We want to find the strain along [110] under uniaxial stress at which BaHg2As2 (I4/mmm) has a density of 9.011 g/cm³, give or take 0.008 g/cm³. To do so, we run calculations with PBEsol in VASP. Only the following settings can be computed: -2.4, -1.2, 0, +1.2 and +2.4 %.

A first calculation at 0 % yields 8.933 g/cm³. The value so far is too low. Since stretching a crystal usually lowers its density, the next setting to try is -2.4 %, on the side this points to. It gives 9.013 g/cm³.

This result is within the tolerance, which brings the search to an end. The runs also allow an interpolated estimate: exactly 9.011 g/cm³ at about -2.34 %.